## Searching crystals of space group Pm-3m that contain fluorine for a chosen linear thermal expansion coefficient at 300 K

This search goes through 11 crystals of space group Pm-3m that contain fluorine, calculating one linear thermal expansion coefficient at 300 K at a time with PBEsol in VASP, until one comes within 0.8 ×10⁻⁶/K of 21.2 ×10⁻⁶/K. Earlier calculations give the formation energy for every candidate, as shown in the following table.

| candidate | formation energy (eV/atom) |
|---|---|
| CaPb3F8 | -2.7515 |
| RbK3F4 | -2.7037 |
| Ba3SrF8 | -3.9295 |
| Ca3PbF8 | -3.5488 |
| CsK3F4 | -2.6669 |
| CsRb3F4 | -2.6652 |
| SrPb3F8 | -2.7642 |
| Ba3PbF8 | -3.5344 |
| Cs4HF3 | -2.0522 |
| Sr3PbF8 | -3.5655 |
| Na4HF3 | -2.0871 |

Among crystals of space group Pm-3m that contain fluorine, earlier results suggest that the linear thermal expansion coefficient at 300 K is mostly larger when the formation energy is higher. The search makes use of this trend.

The search starts with SrPb3F8, which gives 22.9 ×10⁻⁶/K. Since the result is above the target, we look for a lower formation energy. Ba3PbF8, at -3.5344 eV/atom, gives 20.9 ×10⁻⁶/K. The search ends here, as this crystal matches what we were looking for.